At which biaxial strain in the (0001) plane does the minimum direct gap of ZnGeO3 (R-3) come to 3.173 eV? We accept results within 0.030 eV. The calculations use MN15-L in VASP 6.6.1. The crystal structures were relaxed with r2SCAN before these calculations. The runs are limited to -2.4, -1.2, 0, +1.2 and +2.4 %.

The first result, at 0 %, is 3.551 eV. This is above the target. We cannot yet tell which way to move. A second run at +2.4 % gives 3.184 eV. This is within the tolerance of the target, so the search ends.